The task is to find, among 10 crystals that contain selenium, a crystal with a density of 7.64 g/cm³, give or take 0.20 g/cm³. Calculations with PW91, carried out in SIESTA, are made for one candidate after another.

For each candidate, the mean atomic mass is known in advance, as shown in the following table.

```
candidate          mean atomic mass (u)
MgCd3Se2S2 (Cm)                   72.95
Cd2SeS (R3m)                      83.96
Pb4SeS3 (R-3m)                   125.49
Mg4Se3S (R3m)                     45.77
NaCrSe2 (R-3m)                    58.23
Be2HgSeS2 (Imm2)                  60.28
Hg5SeS4 (R3m)                    121.02
Mg2SeS (P3m1)                     39.91
Na2Mg2SiSe (Pmm2)                 33.61
Pb6Se5S (C2/m)                   139.18
```

Among crystals that contain selenium, a higher mean atomic mass has mostly gone together with a higher density in earlier results, and the search uses this to decide which candidate to try.

Taking Mg2SeS first, we obtain 2.60 g/cm³. Because the last value is too low, the next candidate should have a higher mean atomic mass. Pb4SeS3, at 125.49 u, is chosen and yields 7.43 g/cm³. That result is too low, so a crystal with a higher mean atomic mass comes next: Pb6Se5S, whose mean atomic mass is 139.18 u. It gives 7.71 g/cm³. Because this result meets the target of 7.64 g/cm³ within the tolerance, this crystal is the one the search was after.